# Adjusting the volume per atom of PbS (rock salt) by varying the biaxial strain in the (001) plane

Which biaxial strain in the (001) plane brings the volume per atom of PbS (rock salt) to 26.99 Å³, within 0.10 Å³, was established by successive PET-OMAD-S calculations with UPET 0.3.1. Calculations are available only at 0, +1, +2 and +3 %, so the search is confined to these settings.

At 0 %, the initial run yields 25.74 Å³. It is known that stretching a crystal usually gives it more volume. As the result so far was too low, the search continued with +2 %, yielding 26.68 Å³. According to a linear estimate from the last two runs, the target lies near +2.7 %. At +3 %, the nearest setting available, the calculation yields 27.16 Å³. The neighbouring settings +2 % and +3 % enclose the target of 26.99 Å³, yet both results miss it by more than the tolerance. The best available choice is therefore +3 %, which gives 27.16 Å³. A straight line between the two results meets the target near +2.6 %.